This section describes a search among 14 crystals of four elements for a maximum zone-centre phonon frequency without LO shift of 1055.0 cm⁻¹, within a tolerance of 20.0 cm⁻¹. Each candidate was calculated in turn with MACE-MPA-0 as implemented in MACE 0.3.16. Earlier calculations give the volume per atom of every candidate. These values are collected in the table below.

```
candidate   structure  volume per atom (Å³)
SrTi2SnS6      P4/mmm                  21.5
YScAl2O6       P4/mmm                   9.9
SrZr2SnO6        Amm2                  15.0
Ca2AgOsO6       Fm-3m                  14.1
Sr2RuBiO6       Fm-3m                  15.2
MnAlCoSi        F-43m                  11.2
Zr2Ge2SeO        P4mm                  17.3
Sc2Al5BN8        P3m1                  11.0
Li2ZrWO6         P4/m                  12.2
Cd2Ge2Sb3P         C2                  29.8
MgCd5Se3S3         Pm                  27.7
AgAuPdBi         R-3m                  20.0
ZrCoMoSi2       I-4m2                  15.2
Sr3ZrSn2O9       Pmm2                  14.2
```

In earlier results for crystals of four elements, the volume per atom and the maximum zone-centre phonon frequency without LO shift mostly move in opposite directions, so that a larger volume per atom goes with a lower maximum zone-centre phonon frequency without LO shift. We use this to pick candidates.

1. The first candidate is Zr2Ge2SeO, whose maximum zone-centre phonon frequency without LO shift comes out as 304.5 cm⁻¹.
2. The value lies below the target. A crystal with a smaller volume per atom is therefore next: Sc2Al5BN8, whose volume per atom is 11.0 Å³. It gives 1058.4 cm⁻¹.

The search is complete: this is the crystal being looked for.